For ZnHgS2 (P3m1), the biaxial strain in the (10-10) plane is sought at which the minimum direct gap equals 1.694 eV to within 0.002 eV. The calculations use TASK in GPAW. Structural relaxation had been carried out earlier with PBEsol, not with the method of these calculations. The runs are restricted to the settings -1, -0.5, 0, +0.5 and +1 %. Intermediate values cannot be computed.

The search begins at 0 %, with a result of 1.680 eV.

This is too low. One run does not show which direction to take, so a second run is made at −0.5 %. It gives 1.691 eV.

Going further in the same direction, to −1 %, gives 1.699 eV.

Result: no setting found. The target (1.694 eV) lies between the values from −1 % and −0.5 %, two neighbouring settings, and both miss the tolerance. The closest value is 1.691 eV, from −0.5 %. A linear estimate between them gives about −0.69 %.